Finding a target effective hole mass among crystals that contain cadmium

The task was to find a crystal with an effective hole mass of 0.270 mₑ, within 0.010 mₑ, among 11 crystals that contain cadmium. Calculations used PBEsol in VASP 6.6.1, one crystal after another.

Earlier calculations gave the minimum direct gap of each candidate. The table lists them.

| candidate | minimum direct gap (eV) |
|---|---|
| CdSi2SnO6 (C2/c) | 3.150 |
| MgCd2HgSe4 (Cm) | 0.523 |
| ZnCdSe2 (Cm) | 0.766 |
| AlCdSbSe (R3m) | 0.384 |
| CaCd2P2 (P-3m1) | 0.889 |
| Cd5PbSe3S3 (P3m1) | 0.899 |
| ZnCd4Se5 (I-4m2) | 0.550 |
| Cd5Se2S3 (Cm) | 0.721 |
| Mg2Zn3Cd3O8 (Pm) | 0.500 |
| ZnBeCdSe3 (P3m1) | 1.066 |
| ZnCd3SeS3 (R3m) | 1.002 |

Earlier results for crystals that contain cadmium showed a pattern. Those with a larger minimum direct gap mostly had a larger effective hole mass. This guided the choice.

CaCd2P2 was calculated first. The effective hole mass was 0.174 mₑ.

That was too low. So a crystal with a larger minimum direct gap came next: ZnBeCdSe3, with 1.066 eV. It gave 0.303 mₑ.

A linear estimate placed the target at a minimum direct gap of about 1.021 eV. Among the remaining crystals, ZnCd3SeS3 was closest at 1.002 eV. It came out at 0.272 mₑ.

That result lay within the tolerance. This was the crystal looked for, found after three runs.